The task is to find, among 10 crystals of space group Cmcm, a crystal whose heat capacity at 300 K is 24.8 J/(K·mol of atoms) to within 0.3 J/(K·mol of atoms). I run PBEsol calculations in VASP 6.6.1 for one candidate after another. As a guide, here is the known mean atomic mass of each candidate.

\begin{tabular}{lr}
\hline
candidate & mean atomic mass (u) \\
\hline
NbSi & 60 \\
TiSi & 38 \\
HfPt & 187 \\
SrPd & 97 \\
Al2Cu & 39 \\
SrPb & 147 \\
LaPd & 123 \\
CdSO4 & 35 \\
VAlO4 & 24 \\
MgSO4 & 20 \\
\hline
\end{tabular}

Earlier results for crystals of space group Cmcm show that those with a higher mean atomic mass mostly have a higher heat capacity at 300 K. I use this to guide my choice. I begin the search with LaPd and obtain a heat capacity at 300 K of 25.5 J/(K·mol of atoms). To bring the value down, I go to a crystal with a lower mean atomic mass: SrPd (97 u). It gives 25.1 J/(K·mol of atoms). This is the crystal I was looking for, so the search ends here.